Our question: at what biaxial strain in the (0001) plane does the minimum direct gap of ScZnGaO4 (R3m) reach 2.382 eV, within 0.005 eV? We answer it with PBEsol calculations in the unnamed code. Keep in mind that we cannot pick any setting we like. Runs exist for -0.75, 0, +0.75 and +1.5 % and nothing else.

First try: +1.5 %. This gives 2.427 eV. The first run sat at the edge of the available settings. Its result was too high, so every remaining candidate lies on one side. We try 0 % and get 2.372 eV. The target lies between the results at 0 % and +1.5 %. So we try +0.75 %, which lies between them. It gives 2.399 eV. The search ends without a match. Settings 0 % and +0.75 % are neighbours, and the target of 2.382 eV falls between their results. Neither result is close enough. The nearer one is 0 %, at 2.372 eV. Drawing a straight line between them, we would expect the target at about +0.28 %.